The search covers 9 crystals that contain sulfur. Mean nearest-neighbour distance is calculated successively with LDA in SIESTA 5.4.2 until a value within 0.02 Å of 2.59 Å is found. Mean atomic mass of the candidates, known in advance:

```
candidate,structure,mean atomic mass (u)
VPtS4,P2/m,62.38
Sn4Se5S3,P3m1,80.49
SnSeS,C2/m,76.58
AlGa4InSe3S3,Cm,62.82
PbSb2Te2S2,R3m,110.01
MgZnS2,P3m1,38.45
TaNbMo2S8,P-6m2,60.19
TiSeS,P3m1,52.97
TiReSeS3,P3m1,68.20
```

In earlier results for crystals that contain sulfur, mean atomic mass and mean nearest-neighbour distance mostly rise together: a higher mean atomic mass means a larger mean nearest-neighbour distance. This informs which candidate is tried.

The first candidate is VPtS4. Its mean nearest-neighbour distance is 2.36 Å. Below target. A candidate with a higher mean atomic mass is taken: SnSeS, mean atomic mass = 76.58 u, giving 2.63 Å. The result exceeds the target. The next choice, TiReSeS3, has a lower mean atomic mass of 68.20 u and gives 2.41 Å. Status: no match. Expected mean atomic mass range, from the results so far and the search rule: 68.20 u to 76.58 u. Untried candidates in that range: none. Closest result: SnSeS, with 2.63 Å.